### Minimum direct gap of W2Mo2Te3Se5 (P3m1) as a function of strain along [11-20] under uniaxial stress, and where it meets the target

Using rev-vdW-DF2 in VASP 6.6.1, I looked for the strain along [11-20] under uniaxial stress that brings the minimum direct gap of W2Mo2Te3Se5 (P3m1) to 0.749 eV, to within 0.010 eV. Keep in mind that we can run it at -3, -2, -1 and 0 %, and at no other setting.

I started at 0 %, which gave 0.616 eV. The first run was at one end of the available settings, and its result came out too low. That leaves only the settings on one side, so the next run used -2 %, which gives 0.725 eV. That is an improvement, but not yet enough, so the next setting was -3 %, further in the same direction. It gave 0.775 eV. -3 % and -2 % are neighbouring settings, and the target of 0.749 eV lies between their results, but neither comes within the tolerance. The closer of the two is -2 %, at 0.725 eV. A straight line between the two results would reach 0.749 eV at about -2.5 %.

I have collected all of these runs in the table below, kept in the order in which they were made.

```
strain (%),minimum direct gap (eV)
0,0.616
-2,0.725
-3,0.775
```